We seek, among 9 crystals that contain bismuth, a crystal with a minimum direct gap of 1.521 eV. A deviation of 0.100 eV is accepted. Each candidate is calculated separately with optB88-vdW, using SIESTA 5.4.2. The crystal structures had been relaxed beforehand with PBEsol.

Below, the candidates appear with their known mean atomic mass.

\begin{tabular}{lr}
\hline
candidate & mean atomic mass (u) \\
\hline
TlBiTeSe (R3m) & 155.0 \\
AlBiO3 (R3c) & 56.8 \\
Bi2SeO2 (I4/mmm) & 105.8 \\
Ge2Bi2Te3Se2 (Cm) & 122.7 \\
LiBiTeSe (Pmn2\_1) & 105.6 \\
Cs2LiBiCl6 (Fm-3m) & 69.4 \\
InBiS3 (P2\_1/m) & 84.0 \\
K2BiPCO7 (P2\_1/m) & 36.8 \\
Sn2Bi2O7 (Fd-3m) & 69.8 \\
\hline
\end{tabular}

Among crystals that contain bismuth, a higher mean atomic mass mostly goes with a smaller minimum direct gap. We use this to guide the search.

The starting candidate is Ge2Bi2Te3Se2. The value obtained is 0.297 eV. The value is too low. A lower mean atomic mass is called for, so InBiS3 comes next (84.0 u). The result is 1.510 eV. With this result the target is met. The search ends here.